Search for the share of Zn replaced by Mg that brings the density of ZnSe (zinc blende) to 5.338 g/cm³, within 0.100 g/cm³. The values are calculated with PET-OMAD-S in UPET. Only the following settings are available: 0, 25, 50, 75 and 100 %.

At 100 %, the first run gives 3.279 g/cm³.
A value that is too low at an end setting leaves one direction open. The search takes that direction. 75 % gives 3.743 g/cm³.
Right direction, too short a step. So 50 % is next. Result: 4.244 g/cm³.
Go further in the same direction. At 0 %, the result is 5.356 g/cm³.
The tolerance is met. The search stops here.